Among 14 crystals that contain bromine, a crystal with a mean nearest-neighbour distance of 2.63 Å, within 0.02 Å, was sought by calculating the mean nearest-neighbour distance of one candidate after another with LDA in SIESTA. Each candidate's mean atomic mass, which is known in advance, appears in the following table.

\begin{tabular}{lrr}
\hline
candidate & structure & mean atomic mass (u) \\
\hline
Li3Ag3H5Br & P3m1 & 36 \\
NaBrF & I4/mmm & 41 \\
K2BrCl & R-3m & 48 \\
AgBr & wurtzite & 94 \\
Mg2AsBr & R3m & 51 \\
Mg2PBr & R3m & 40 \\
Cd3Br4F2 & I4/mmm & 77 \\
AuBr & zinc blende & 138 \\
Nb3Br8 & R-3m & 83 \\
GeSnBr2O2 & P4mm & 64 \\
Zn2AsBr & P3m1 & 71 \\
InP2BrO4 & P4/mmm & 40 \\
InAgPBr & I2\_12\_12\_1 & 83 \\
Y2C2IBr & Cm & 68 \\
\hline
\end{tabular}

Among crystals that contain bromine, a higher mean atomic mass has in earlier results mostly gone with a larger mean nearest-neighbour distance, which served as a guide in choosing the next candidate.

The search begins with InP2BrO4, which gives 2.13 Å. As the value is below the target, AgBr is chosen next for its higher mean atomic mass of 94 u, and it gives 2.63 Å. This crystal is therefore the one that was sought, and the search ended there.